Here we search for the pressure that brings the maximum atomic spin moment of VMnO3 (R-3) to 3.815 μB within 0.007 μB, using PBEsol in FLEUR. Before these calculations, the structures had been relaxed with PBE, which is not the method used for the values here. Only 0, 1.5, 3 and 6 GPa can be chosen as settings for a run.

We begin with 0 GPa, which gives 3.946 μB. The first run used a setting at one end of the range, and its value came out too high. That leaves only settings on one side, so the next run uses 3 GPa, which gives 3.884 μB.

From the last two runs, a straight line suggests 6.3 GPa. We take the nearest available setting, 6 GPa, and obtain 3.816 μB. This is close enough to 3.815 μB, so the search is complete after three runs.

All the runs above appear in the table below, in the order in which they were performed.

```
pressure (GPa)  max. spin moment of an atom (μB)
0                                          3.946
3                                          3.884
6                                          3.816
```